## Search over share of Si replaced by Ge for a chosen mean nearest-neighbour distance of RuSi (P2_13)

Which share of Si replaced by Ge gives RuSi (P2_13) a mean nearest-neighbour distance of 2.438 Å, within 0.004 Å? Each run is an HSE06 calculation in the unnamed code. The available settings are 0, 25, 50, 87.5 and 100 %, and no runs can be made at other values.

First run at 25 %: 2.380 Å.
This is too low, but one point gives no direction. Trying 87.5 %, which gives 2.427 Å.
Still short of the target. Going further, to 100 %, gives 2.437 Å.
That lies close enough to the target of 2.438 Å, and the search stops here after three runs.